## Locating a crystal with a specified density of states near the Fermi level among crystals that contain hafnium

To find a crystal among 11 crystals that contain hafnium with a density of states near the Fermi level of 0.9 states/eV per atom, within 0.1 states/eV per atom, the candidates were calculated one by one with PBEsol, using FLEUR. Prior to these calculations, LDA had been used to relax the crystal structures.

The following table lists the known mean atomic mass of each candidate.

| candidate | structure | mean atomic mass (u) |
|---|---|---|
| HfVSi2 | Pmn2_1 | 71.40 |
| Hf2Al3Au | R-3m | 105.82 |
| HfC | rock salt | 95.25 |
| HfTiGe2 | Amm2 | 92.90 |
| ZrHfC2 | P4/mmm | 73.43 |
| Hf2Ag | I4/mmm | 154.95 |
| Hf2Ta3 | C2/m | 179.97 |
| Hf2NiPtSi4 | Pm | 90.39 |
| Hf4Nb | P-3m1 | 161.37 |
| HfTaN2 | P-6m2 | 96.86 |
| Ba2HfNbO6 | P4/mmm | 64.21 |

Among crystals that contain hafnium, earlier results had shown that a higher mean atomic mass was mostly accompanied by a higher density of states near the Fermi level. I used this to choose the next candidate.

Starting with HfC, the density of states near the Fermi level was found to be 0.1 states/eV per atom.

The value fell short of the target, and Hf2Ta3, whose mean atomic mass of 179.97 u was higher, was calculated next. It gave 1.3 states/eV per atom.

The last two results, joined by a straight line, pointed to a mean atomic mass of about 151.73 u. The nearest remaining candidate, Hf2Ag with 154.95 u, gave 0.4 states/eV per atom.

A straight line through the last two results placed the target at a mean atomic mass of about 168.85 u. Of the remaining candidates, Hf4Nb came nearest, with 161.37 u, and gave 0.9 states/eV per atom.

This crystal met the target within the tolerance, which concluded the search after four runs.